**Finding the strain along [0001] under uniaxial stress that gives AlInCu2O4 (R-3m) a chosen volume per atom**

For AlInCu2O4 (R-3m), what strain along [0001] under uniaxial stress gives a volume per atom of 11.780 Å³ within 0.004 Å³? Calculations with PBEsol, done in Quantum ESPRESSO, will tell us. Only a fixed set of settings is available for the runs, namely 0, +1, +2 and +3 %.

A first run at 0 % returns 11.688 Å³. The result so far is too low. Since stretching a crystal usually gives it more volume, the next setting should lie on the side that corrects this, so we ran +1 %, which gave 11.713 Å³. From a linear estimate based on the last two runs, about +3.7 % should reach the target. The closest setting available is +3 %, giving 11.778 Å³. This meets the target within the tolerance, and the search stops here. All together, three runs were made.